### A crystal with a chosen mean nearest-neighbour distance among crystals of space group P6_3/mmc that contain nitrogen

Aim: find which of 13 crystals of space group P6_3/mmc that contain nitrogen has a mean nearest-neighbour distance of 2.1452 Å, within 0.0300 Å. The mean nearest-neighbour distance is calculated with PBE in GPAW 26.7.0, one candidate at a time.

The mean atomic mass is already known for each candidate:

| candidate | mean atomic mass (u) |
|---|---|
| Li3N | 8.7 |
| Ti4AlN3 | 32.6 |
| InPb2N | 135.8 |
| NbMoN2 | 54.2 |
| Hf4AlN3 | 97.9 |
| ScTaN2 | 63.5 |
| Zr4AlN3 | 54.2 |
| ScN | 29.5 |
| InSn2N | 91.6 |
| Ba3BiN | 127.0 |
| AlN | 20.5 |
| WN | 98.9 |
| MoN | 55.0 |

For crystals of space group P6_3/mmc that contain nitrogen, earlier results link mean atomic mass and mean nearest-neighbour distance. A higher mean atomic mass mostly comes with a larger mean nearest-neighbour distance. The choice below follows this.

Start with Ti4AlN3. The run gives 2.1878 Å. Above the target. Next candidate: ScN, with a lower mean atomic mass of 29.5 u. Result: 2.1492 Å. This crystal is the one sought. The search ends.